### Tuning the in-plane stress of AsTe (rock salt) through the biaxial strain in the (111) plane

The question here is which biaxial strain in the (111) plane brings the in-plane stress of AsTe (rock salt) to -0.565 GPa within 0.060 GPa. It is answered with PBE calculations in VASP. The choice is limited to -1, -0.5, +0.5 and +1 %, because runs were possible only at these settings.

A first run at +0.5 % results in 0.220 GPa. Up to this point the value was too high. It is known that more stretching needs more tensile stress, so the search moved to -0.5 % and obtained -0.256 GPa.

The last two runs give a linear estimate of about -1.15 %. The nearest setting to this is -1 %, where the result is -0.596 GPa. This meets the target within the tolerance, which ended the search.

The complete set of runs, in the order in which they were made, is shown in the table below.

| strain (%) | in-plane stress (GPa) |
|---|---|
| 0.5 | 0.220 |
| -0.5 | -0.256 |
| -1 | -0.596 |